For MoB (I4_1/amd), the pressure is sought at which the volume per atom comes to 10.138 Å³, within 0.009 Å³. Each run is a calculation with r2SCAN in VASP 6.6.1. The set of settings at which calculations were possible is limited to 0, 2, 4 and 6 GPa.

The search begins at 2 GPa, where the value obtained is 10.261 Å³. Given that the present result is too high, and given that pressure lowers the volume per atom, the appropriate next setting is 4 GPa. It gives 10.200 Å³. A straight line through the preceding two runs meets the target at approximately 6.0 GPa. Since 6 GPa is the nearest setting available, the calculation is made there, giving 10.141 Å³. This value meets the target of 10.138 Å³ within the tolerance, so no further runs are required.